Among 8 crystals of space group I4/mmm that contain oxygen, we want one whose minimum direct gap comes to 1.444 eV, within 0.100 eV. Calculations run one candidate at a time with LDA in SIESTA. The crystal structures used here had been relaxed beforehand with r2SCAN.

Below is the mean atomic mass for all candidates, known before the search starts.

```
candidate   mean atomic mass (u)
SnO2                       50.24
HfTi3O8                    37.51
CaTa2Bi2O9                 68.85
Mg6ZnO7                    23.09
SiO2                       20.03
GeO2                       34.88
BaTa2Bi2O9                 75.80
Mg6CdO7                    26.45
```

In earlier results for crystals of space group I4/mmm that contain oxygen, the ones whose mean atomic mass is higher mostly have a minimum direct gap that is smaller, so the mean atomic mass is a useful guide here.

1. First up is Mg6CdO7, with a minimum direct gap of 2.969 eV.
2. The value lies above the target, and SnO2, whose mean atomic mass of 50.24 u is higher, is tried next. The result is 1.413 eV.

We have our answer: SnO2, with 1.413 eV. That took two runs.